The aim is the biaxial strain in the (0001) plane at which In2AsP (R3m) has a maximum zone-centre phonon frequency without LO shift of 287.67 cm⁻¹, to within 0.60 cm⁻¹. Calculations use MACE-MPA-0 in MACE 0.3.16. The choice is limited to -2, -1, 0, +1 and +2 %, since calculations are possible at these settings and at no others.

At 0 %, the first calculation gives 290.22 cm⁻¹. That is too high, and one run does not show which way to go, so a second run follows at +2 %. It gives 284.77 cm⁻¹. A linear estimate puts the target at roughly +0.9 %, so the next run is at +1 %, the closest setting. It gives 287.39 cm⁻¹. This is within the tolerance. The search is complete after three runs.

For reference, the runs described so far are listed below in the order of their execution.

```
strain (%)  max. phonon at Γ, no LO shift (cm⁻¹)
0                                         290.22
2                                         284.77
1                                         287.39
```